# Crystals that contain phosphorus: looking for a given maximum zone-centre phonon frequency without LO shift

This search goes through 12 crystals that contain phosphorus to find one with a maximum zone-centre phonon frequency without LO shift of 828.81 cm⁻¹ within 20.00 cm⁻¹. Candidates are calculated one by one using HSE06 in the unnamed plane-wave code. From earlier calculations we already know the mean nearest-neighbour distance of every candidate. The values are collected here:

| candidate | structure | mean nearest-neighbour distance (Å) |
|---|---|---|
| Cu3P | ReO3 type | 2.203 |
| TiGeP2O | Cc | 1.984 |
| GaAu5P | P4/mmm | 2.684 |
| Ta6As5P | P-62m | 2.575 |
| GaRh5P | P4/mmm | 2.452 |
| Cd2Ge2AsP3 | C2 | 2.406 |
| BP | zinc blende | 1.959 |
| Al5InP6 | C222 | 2.385 |
| CdSnAsP | R3m | 2.530 |
| InPF6 | R-3 | 1.801 |
| Mo6As5P | P-62m | 2.491 |
| ZnSnAsP | R3m | 2.471 |

We can use a trend from earlier results here. For crystals that contain phosphorus, those with a larger mean nearest-neighbour distance mostly have a lower maximum zone-centre phonon frequency without LO shift.

1. Our first candidate, GaRh5P, gives a maximum zone-centre phonon frequency without LO shift of 355.89 cm⁻¹.
2. Too low. We pick BP, whose mean nearest-neighbour distance is smaller at 1.959 Å, and obtain 842.33 cm⁻¹.

This crystal meets the target of 828.81 cm⁻¹ within the tolerance, so we stop after two runs.